Which of 11 crystals of space group P2/m that contain oxygen has a density of 4.429 g/cm³, within 0.100 g/cm³, is settled here by calculating the candidates one after another with MACE-MPA-0+D3(BJ) in MACE. Each candidate's mean atomic mass is known in advance, as the following table shows.

<table>
<tr><th>candidate</th><th>mean atomic mass (u)</th></tr>
<tr><td>BaSrSb4O12</td><td>50</td></tr>
<tr><td>ZrSi2GeO8</td><td>29</td></tr>
<tr><td>YAgH4O4</td><td>26</td></tr>
<tr><td>Si3SnO8</td><td>28</td></tr>
<tr><td>InCu7O4</td><td>52</td></tr>
<tr><td>ZnCdH4O4</td><td>25</td></tr>
<tr><td>Cu7AuO4</td><td>59</td></tr>
<tr><td>HfGeSn2O8</td><td>51</td></tr>
<tr><td>BaSrAs4O12</td><td>40</td></tr>
<tr><td>BaSrBi4O12</td><td>70</td></tr>
<tr><td>BaSrP4O12</td><td>30</td></tr>
</table>

As earlier results for crystals of space group P2/m that contain oxygen show, those with a higher mean atomic mass tend to have a higher density, which serves as a guide in choosing candidates.

With BaSrSb4O12 as the first candidate, the result is 5.436 g/cm³. Since the value is too high, a crystal with a lower mean atomic mass is chosen next. This is BaSrAs4O12, with 40 u, and it gives 4.981 g/cm³. Linear estimation from the last two results gives a mean atomic mass of about 28 u. Of the remaining crystals, Si3SnO8, at 28 u, lies nearest, and it yields 5.104 g/cm³. The result for Si3SnO8 moved away from the target, against the rule of thumb, so mean atomic mass is not all that counts. The search continues. To bring the value down, the next candidate is ZnCdH4O4, whose mean atomic mass is lower at 25 u. The result is 4.456 g/cm³. Here the tolerance is met, and this crystal is the one that was looked for.